Using CHGNet 0.3.0 in the chgnet package, the mean nearest-neighbour distance is calculated for candidates from a set of 11 crystals that contain oxygen, one after another, until one reaches 1.96 Å within 0.02 Å. Each candidate's mean atomic mass is known beforehand and appears in the following table.

| candidate | mean atomic mass (u) |
|---|---|
| Hf2TiNbO8 (P-42m) | 52 |
| AlBBi2O6 (P4/mmm) | 55 |
| Fe3O4 (Fd-3m) | 33 |
| Ba2CeCu3O7 (Pmmm) | 55 |
| ZrHfO4 (Pmmn) | 56 |
| Ga3O4 (Fd-3m) | 39 |
| Ba2Ti2Fe2As4O (I4/mmm) | 73 |
| BiVO4 (P4/nbm) | 54 |
| Ba2Fe2Se2Br2O (I4/mmm) | 80 |
| Ba4FeNiO8 (Pc) | 57 |
| TiTaO4 (Cmmm) | 49 |

The choice is guided by earlier results for crystals that contain oxygen, in which a higher mean atomic mass was mostly accompanied by a larger mean nearest-neighbour distance.

The search begins with Ba2CeCu3O7, and the calculation gives 2.12 Å.

Since the result is above the target, a crystal with a lower mean atomic mass is chosen next. This is TiTaO4, whose mean atomic mass is 49 u, and its result is 2.02 Å.

Because the last result is too high, the search moves to a crystal with a lower mean atomic mass, namely Ga3O4 (39 u). The result is 2.04 Å.

The result for Ga3O4 moved away from the target, against the rule of thumb, so the mean atomic mass is not the only factor that matters. The search continues. Because the last result is too high, the search moves to a crystal with a lower mean atomic mass, namely Fe3O4 (33 u). The result is 1.97 Å.

For Fe3O4, the result of 1.97 Å agrees with 1.96 Å within the tolerance, completing the search after four runs.